In this example, runs with LDA in GPAW 26.7.0 are made at different settings of biaxial strain in the (0001) plane until the density of LuScO3 (P3m1) lies within 0.01 g/cm³ of 7.77 g/cm³. The setting can take only the values 0, +0.8, +1.6 and +2.4 %, and each run uses one of these.

The first run, at 0 %, gives 7.86 g/cm³. The value so far is too high. Since stretching a crystal usually lowers its density, the next setting is +0.8 %, which gives 7.81 g/cm³. A linear estimate gives about +1.44 %. The next run uses the nearest available setting, +1.6 %, and yields 7.76 g/cm³. This is within the tolerance, so the search ends.

The table that follows summarizes every run above, ordered as performed.

```
strain (%)  density (g/cm³)
0                      7.86
0.8                    7.81
1.6                    7.76
```